Which of 8 crystals of space group R3 has a Young's modulus of 97.49 GPa, within 2.00 GPa? To answer this, we calculate the Young's modulus of one candidate after another with MACE-MPA-0 in MACE.

Earlier calculations provide the volume per atom for every candidate. These values are collected below.

| candidate | volume per atom (Å³) |
|---|---|
| TiCd2SnO6 | 12.912 |
| GaIn6P7 | 25.839 |
| HfNiBi2O6 | 13.610 |
| LaAl2GaO6 | 10.702 |
| ScRu2BiO6 | 12.326 |
| ScInBi2O6 | 14.608 |
| MgZn5Se6 | 24.342 |
| Na2Li2TaNb3O12 | 11.900 |

Since earlier results for crystals of space group R3 show that a larger volume per atom mostly accompanies a lower Young's modulus, we let the volume per atom guide the choice.

Starting with GaIn6P7, we obtain 79.04 GPa. As the result is too low, we proceed to ScInBi2O6, whose volume per atom of 14.608 Å³ is smaller. The calculation gives 97.06 GPa. This meets the requirement, and the search is complete after two runs.